The biaxial strain in the (0001) plane giving TiSn3S8 (R-3m) a volume per atom of 24.19 Å³ (within 0.05 Å³) is sought. Each run uses SevenNet-l3i5 in SevenNet 0.13.0. Runs are available only at 0, +0.75, +1.5 and +2.25 %.

First run at 0 % gives 23.51 Å³.
Value so far is too low. Since stretching a crystal usually gives it more volume, the next setting is +0.75 %, which gives 23.77 Å³.
A line through the last two results gives about +1.96 %. Nearest setting is +2.25 %, result 24.29 Å³.
Since the target falls between +0.75 % and +2.25 %, the next run is at +1.5 %. It gives 24.03 Å³.
Result: no setting qualifies. Closest is +2.25 % with 24.29 Å³. The target of 24.19 Å³ lies between the values for +1.5 % and +2.25 %, two neighbouring settings, and interpolating linearly between them places it at about +1.96 %.